## Which share of Te replaced by Se gives CdTe (wurtzite) the mean nearest-neighbour distance we want?

I want the mean nearest-neighbour distance of CdTe (wurtzite) to come to 2.66 Å, within 0.01 Å, and I search for the share of Te replaced by Se that achieves this with PBEsol calculations in Quantum ESPRESSO 7.5. Keep in mind that the calculations cover just 0, 25, 50, 75 and 100 %. Values in between were not computed.

At 50 %, the first result is 2.69 Å.

Too high, but from one point I do not know which way to move. A second run at 100 % gives 2.64 Å.

The linear estimate from the last two runs is about 80 %. I use 75 %, the nearest available setting, which gives 2.66 Å.

This meets the target of 2.66 Å within the tolerance, and the search stops.